To find a shear modulus of 20.07 GPa within 0.30 GPa among 11 crystals that contain mercury, we calculated the candidates one at a time with SevenNet-l3i5 in SevenNet 0.13.0.

The table below lists the mean nearest-neighbour distance of each candidate, as found in earlier calculations.

| candidate | mean nearest-neighbour distance (Å) |
|---|---|
| Cu2HgSiTe4 (Pmn2_1) | 2.609 |
| Hg4TeSe3 (P3m1) | 2.736 |
| GaHgSbS (R3m) | 2.502 |
| Mg2Hg3O5 (Imm2) | 2.083 |
| ZnHgS2 (P3m1) | 2.425 |
| CdHg4Te5 (Imm2) | 2.878 |
| CdHg4S5 (Imm2) | 2.589 |
| ZnCd4HgTe3Se3 (Cm) | 2.698 |
| CdHg4Se5 (Imm2) | 2.707 |
| MgCd2Hg3S6 (P3m1) | 2.556 |
| CdHg4Te4Se (I-4) | 2.809 |

Earlier results for crystals that contain mercury show that those with a larger mean nearest-neighbour distance mostly have a lower shear modulus. This helps decide which candidate to try next.

1. A first calculation for Cu2HgSiTe4 gives a shear modulus of 16.96 GPa.
2. Too low. We move to a smaller mean nearest-neighbour distance and try ZnHgS2 (2.425 Å), which gives 18.78 GPa.
3. Since that is too low, we pick Mg2Hg3O5, whose mean nearest-neighbour distance is smaller at 2.083 Å. Its result is 19.91 GPa.

So this is the crystal we were looking for.